### Finding the biaxial strain in the (10-10) plane at which ScZrInC (P-6m2) reaches a target volume per atom

At which biaxial strain in the (10-10) plane does the volume per atom of ScZrInC (P-6m2) reach 17.931 Å³, within 0.040 Å³? We answer this with PET-MAD-S 1.6 calculations in UPET 0.3.1. The available runs cover -3, -2, -1 and 0 %, and no other settings.

At 0 %, the first calculation gives 18.490 Å³.

The current value is too high. We know that stretching a crystal usually gives it more volume. That points to -2 % as the next setting, and it gives 17.931 Å³.

This lies within the tolerance of the target, so no further runs are needed.